Calculations with PBEsol in VASP 6.6.1 tell us at which biaxial strain in the (0001) plane the density of YRu3Si2 (P6/mmm) equals 7.97 g/cm³ within 0.01 g/cm³. The available runs use -3, -2, -1 and 0 %, and nothing lies in between.

The first run, at −2 %, gives 8.03 g/cm³.

So far the value is too high. We know that stretching a crystal usually lowers its density. This points to −1 % as the next setting, and it yields 7.97 g/cm³. The result falls within the tolerance, which completes the search.